To establish the strain along [001] under uniaxial stress at which the mean nearest-neighbour distance of Pd2SiGe (Pmc2_1) equaled 2.479 Å to within 0.001 Å, a series of MACE-MPA-0 calculations was run in MACE. Only the settings -2, -1, 0, +1 and +2 % were available for the calculations.

The starting point was 0 %, with a result of 2.482 Å.

It is known that stretching a crystal usually moves its atoms apart. As the current value was too high, -2 % was tried next and yielded 2.474 Å.

A straight line through the last two runs reached the target at about -0.8 %. The nearest available setting, -1 %, gave 2.478 Å.

With this value within the tolerance, the search ended.